Among 12 crystals that contain zinc, I looked for one with a cohesive energy of 2.56 eV/atom (within 0.10 eV/atom), calculating the candidates one after another with PBEsol in VASP. These calculations start from structures that had already been relaxed with r2SCAN. Below are the candidates together with their mean atomic mass, which is known already.

```json
[
  {"candidate": "HgZnTe2", "structure": "P-4m2", "mean atomic mass (u)": 130.29},
  {"candidate": "MgZnO2", "structure": "P-4m2", "mean atomic mass (u)": 30.42},
  {"candidate": "ZnAlSbSe", "structure": "R3m", "mean atomic mass (u)": 73.27},
  {"candidate": "ZnCN2", "structure": "R-3m", "mean atomic mass (u)": 26.35},
  {"candidate": "CaZnO2", "structure": "P-4m2", "mean atomic mass (u)": 34.36},
  {"candidate": "ZnAlPSe", "structure": "R3m", "mean atomic mass (u)": 50.58},
  {"candidate": "ZnBeTe2", "structure": "R3m", "mean atomic mass (u)": 82.40},
  {"candidate": "ZnSiO3", "structure": "R3c", "mean atomic mass (u)": 28.29},
  {"candidate": "SrZn2O3", "structure": "Immm", "mean atomic mass (u)": 44.40},
  {"candidate": "ZnBeSe2", "structure": "R3m", "mean atomic mass (u)": 58.08},
  {"candidate": "ZnGeO3", "structure": "R3c", "mean atomic mass (u)": 37.20},
  {"candidate": "ZnCdO2", "structure": "P-4m2", "mean atomic mass (u)": 52.45}
]
```

Among crystals that contain zinc, earlier results indicate that a higher mean atomic mass usually goes with a lower cohesive energy. That trend is used to guide the search. The first candidate is ZnAlPSe, and its cohesive energy comes out at 3.69 eV/atom. As the result lies above the target, the search continues with ZnAlSbSe, where the mean atomic mass is higher at 73.27 u, and obtains 3.24 eV/atom. That is too high, so the next candidate should have a mean atomic mass that is higher: ZnBeTe2, with 82.40 u. It gives 3.16 eV/atom. The result is too high, so a crystal whose mean atomic mass is higher comes next. That is HgZnTe2 (130.29 u), which gives 2.21 eV/atom. Going by the results so far and the rule that guided the search, the crystal we want should have a mean atomic mass somewhere between 82.40 u and 130.29 u, but none of the candidates still untried falls in that range. The closest result came from HgZnTe2, at 2.21 eV/atom, so this is where the search ends after four runs.